For LiFePO4 (Pnma), the mean nearest-neighbour distance depends on the biaxial strain in the (001) plane. The aim is to find the setting that gives 1.701 Å within a tolerance of 0.001 Å, and PET-OMat-S calculations in UPET are used for this. The settings at which a calculation may be performed are restricted to -3, -2, -1 and 0 %.

A first run is made at -1 %, and a value of 1.710 Å is obtained. The next setting is fixed by the observation that stretching a crystal usually moves its atoms apart. As the present value is too high, the run is made at -2 %. It gives 1.705 Å.

If the last two points are joined by a straight line, the target is met at roughly -2.8 %. At -3 %, the nearest setting that can be used, the result is 1.701 Å. The result agrees with the target within the tolerance, so the search is stopped after three runs.